This page records a search for the strain along [1-100] under uniaxial stress at which the volume per atom of GaN (wurtzite) comes to 11.46 Å³, with a tolerance of 0.01 Å³. All runs use Stillinger-Weber in LAMMPS 22 Jul 2025. Only the settings -2.4, -1.2, 0, +1.2 and +2.4 % are available for runs.

We start at 0 %, which gives 11.48 Å³. The value so far is too high. Since stretching a crystal usually gives it more volume, the next run moves to -1.2 %, which gives 11.42 Å³. The search ends without a match. -1.2 % and 0 % are adjacent settings whose results bracket 11.46 Å³, yet both fall outside the tolerance. 0 % comes closest, giving 11.48 Å³. Interpolating linearly between them puts the target at roughly -0.4 %.